This section determines the strain along [11-20] under uniaxial stress at which TaPb2BiO6 (R-3) has a volume per atom of 15.458 Å³, to within 0.009 Å³, using PBE calculations in VASP. Only a fixed set of settings could be run, namely -2, -1, 0, +1 and +2 %.

The first run, at 0 %, gave 15.528 Å³.

The last result was too high, and because stretching a crystal usually gives it more volume, the following run used -2 %. It returned 15.453 Å³. This is within the tolerance, so the search ended there after two runs.